Finding the thickness of a film with (10-10) faces that gives BP (wurtzite) a target band gap

Here I determine, with r2SCAN calculations in GPAW, the thickness of a film with (10-10) faces at which BP (wurtzite) has a band gap of 0.695 eV within 0.020 eV. The crystal structures had been relaxed with PBEsol before these calculations. I can give results for 5.5, 8.3, 11 and 13.8 Å only, since these are the settings at which runs are possible.

I start at 5.5 Å, which gives 1.126 eV. At the extreme setting used first, the computed value is too high. The remaining settings lie on a single side, and 8.3 Å is taken next. It gives 0.862 eV. Still short of the target, though on the right track, I continue to 11 Å and obtain 0.701 eV. This is within the tolerance, so I stopped after three runs.

All runs mentioned so far are summarized below, in the order they were done.

\begin{tabular}{lr}
\hline
thickness (Å) & band gap (eV) \\
\hline
5.5 & 1.126 \\
8.3 & 0.862 \\
11 & 0.701 \\
\hline
\end{tabular}